### Worked problem: a target elastic constant C12 among crystals with the cubic perovskite structure

Sought is a crystal among 13 crystals with the cubic perovskite structure whose elastic constant C12 lies within 2.0 GPa of 39.6 GPa. Calculations use PET-OMat-S in UPET 0.3.1, one candidate after another.

Earlier calculations give the following values of formation energy for the candidates.

| candidate | formation energy (eV/atom) |
|---|---|
| CsCuCl3 | -1.2606 |
| SrCuH3 | -0.3202 |
| KNbH3 | 0.1392 |
| PrFeS3 | -0.9376 |
| CsPbI3 | -1.1368 |
| ScFeTe3 | 0.1221 |
| RbHgBr3 | -1.0730 |
| CsPbBr3 | -1.4398 |
| CsSrI3 | -1.7651 |
| KCuH3 | 0.0273 |
| CsPbCl3 | -1.6986 |
| CsCdBr3 | -1.3793 |
| YTiS3 | -1.2596 |

Among crystals with the cubic perovskite structure, a higher formation energy has mostly gone with a higher elastic constant C12 in earlier results, so the search uses this as a guide.

Starting with CsPbI3, the result is 5.1 GPa.

The result lies below the target, so KCuH3, whose formation energy is higher at 0.0273 eV/atom, is tried. It gives 40.0 GPa.

That matches the target of 39.6 GPa, and the search stops after two runs.